# Setting the mean nearest-neighbour distance of InP (zinc blende) by means of the thickness of a film with (110) faces

I searched for the thickness of a film with (110) faces at which the calculated mean nearest-neighbour distance of InP (zinc blende) equals 2.516 Å within 0.002 Å. All runs used PET-OMat-S in UPET 0.3.1. Only a fixed set of settings could be run, namely 4.2, 8.4, 12.6 and 16.9 Å.

My first calculation was made at 8.4 Å and gave 2.557 Å.

The result lay above the target, and with only one run the direction was unclear. A run at 12.6 Å gave 2.559 Å.

Reversing direction, I calculated at 4.2 Å and obtained 2.515 Å.

This is within the tolerance, so the search ended there after three runs.